**Using the strain along [1-100] under uniaxial stress to reach a given band gap for ZrHfS4 (P-3m1)**

At what strain along [1-100] under uniaxial stress does the band gap of ZrHfS4 (P-3m1) reach 0.550 eV, to within 0.005 eV? We answer this with calculations using LDA in Quantum ESPRESSO. Structural relaxation was done beforehand, with PBE+D3(BJ). The runs are restricted to -2.4, -1.6, -0.8 and 0 %, and no other settings can be used.

At 0 %, the first calculation gives 0.609 eV.

At the extreme setting the value is too high. With no setting further out to try, the search has to continue on the opposite side, and -0.8 % is the next candidate. Its result is 0.579 eV.

A linear estimate from the last two runs puts the target at about -1.57 %. The nearest setting we can use is -1.6 %, giving 0.549 eV.

That is within the tolerance, so the search finishes after three runs.